The mean nearest-neighbour distance of BaS (rock salt) was to be brought to 3.186 Å, within 0.002 Å, by choice of the biaxial strain in the (111) plane. The runs used PET-OMat-S+D3(BJ) in UPET 0.3.1. Runs were possible only at the following settings: -1.5, -0.75, 0, +0.75 and +1.5 %.

At 0 %, the first run gave 3.194 Å.

The result up to this point was too high, and stretching a crystal usually moves its atoms apart. The search therefore went on with -0.75 %, which gave 3.186 Å. The value lay within the tolerance, which ended the search.